Which biaxial strain in the (0001) plane yields an in-plane stress of -4.97 GPa (within 0.50 GPa) for Si3Ge (P3m1)? We answer with Tersoff calculations in LAMMPS 22 Jul 2025. Runs are possible at -2.4, -1.2, +1.2 and +2.4 %, and at no other setting.

We begin with +2.4 %. The result is 4.62 GPa. We know that more stretching needs more tensile stress. With the current value too high, this points to -1.2 %, which yields -2.57 GPa.

A straight line through the last two runs reaches the target at about -2.4 %. The nearest available setting, -2.4 %, gives -5.27 GPa. With this run the target -4.97 GPa is met within the tolerance. The search is complete after three runs.